Here we look for a crystal among 11 gallium-doped crystals with a substitution energy of 4.7 eV, within 0.1 eV, calculating the substitution energy with MACE-MPA-0 in MACE candidate by candidate. Here are the candidates together with their change in volume per atom, as found in earlier calculations.

```
candidate  crystal structure                      defect  change in volume (%)
Si3N4                  I-43d  Ga-doped, cell of 28 atoms                 1.660
Si2Ge                     Cm  Ga-doped, cell of 24 atoms                 0.867
HfSiO4                 F-43m  Ga-doped, cell of 24 atoms                 4.745
Hf3Si3N8                  C2  Ga-doped, cell of 28 atoms                 2.649
Mg5Zn3O8                C2/m  Ga-doped, cell of 32 atoms                 0.973
Ti3Si3N8                 P-6  Ga-doped, cell of 28 atoms                 0.478
MgAlB4                  Immm  Ga-doped, cell of 24 atoms                 2.308
ZnCu2SiS4             Pmn2_1  Ga-doped, cell of 32 atoms                 1.134
Pd2Pt                  P-3m1  Ga-doped, cell of 27 atoms                −0.405
CdSnO3                   R32  Ga-doped, cell of 30 atoms                −2.196
HgPd                  P4/mmm  Ga-doped, cell of 32 atoms                −0.695
```

Earlier results for gallium-doped crystals show that those with a larger change in volume per atom mostly have a higher substitution energy, which helps guide the choice.

The first crystal calculated is Ga-doped Ti3Si3N8. Its substitution energy is 2.5 eV. That is below the target. Next comes Ga-doped Hf3Si3N8, with a larger change in volume per atom of 2.649 %, and it gives 1.2 eV. The result for Ga-doped Hf3Si3N8 moved away from the target, against the rule of thumb, so the change in volume per atom is not all that counts. The search goes on. Since the result is below the target, a crystal with a larger change in volume per atom comes next. Ga-doped HfSiO4, at 4.745 %, gives 4.7 eV. So this is the crystal in question, and the search stops after three runs.